Lattice parameter a of LaNi5 (P6/mmm) as a function of share of Ni replaced by Cu

The question is which share of Ni replaced by Cu brings the lattice parameter a of LaNi5 (P6/mmm) to 4.9647 Å, within 0.0090 Å. It is answered with LDA in CP2K. Values are available at 0, 40, 60, 80 and 100 %. Other settings have no entries.

The first run, at 60 %, gives 5.0042 Å.

This is too high. One run does not show which way to go, so a second run is made at 40 %. It gives 4.9623 Å.

This matches the target of 4.9647 Å within the tolerance. The search stops after two runs.

An interpolation between the runs gives exactly 4.9647 Å at about 41.1 %.